Locating a wanted band gap among crystals of four elements

We look for the crystal among 15 crystals of four elements whose band gap is 4.02 eV, within 0.20 eV, and calculate the band gap of one candidate at a time with r2SCAN in VASP. We take the geometries from an earlier relaxation with PBEsol. The following table gives the known mean atomic mass of all candidates.

```
candidate    structure  mean atomic mass (u)
HfTiGe2O6       P4/mmm                  46.8
Sr3HfTiO7         I4mm                  50.1
CsNaGeBr6        F-43m                  78.7
TiSiAs2O            Cm                  48.4
Cs2Ca2BrCl5       Cmmm                  60.3
AuPb2SbTe5        P3m1                 152.3
Si3GeSn2N8          Pm                  36.2
ZnCdSi2O6           R3                  33.0
TiTaWN3          P-62c                  75.8
Si3Ge2SnC2        Pmm2                  46.5
Cu4AgAu3Sn4       Amm2                 119.0
HfPtRuSi2        I-4m2                 106.2
AlGa4As3P2         R3m                  59.3
MgZrAl2O6         Imm2                  26.5
K2SI3Br3           R3m                  81.2
```

The choice follows a trend from earlier results for crystals of four elements: those with a higher mean atomic mass mostly have a smaller band gap. First in line is TiTaWN3, with a calculated band gap of 0.00 eV. The result falls short of the target. We turn to a crystal with a lower mean atomic mass, MgZrAl2O6 with 26.5 u, and obtain 4.11 eV. With this result, the search has found the crystal it looks for.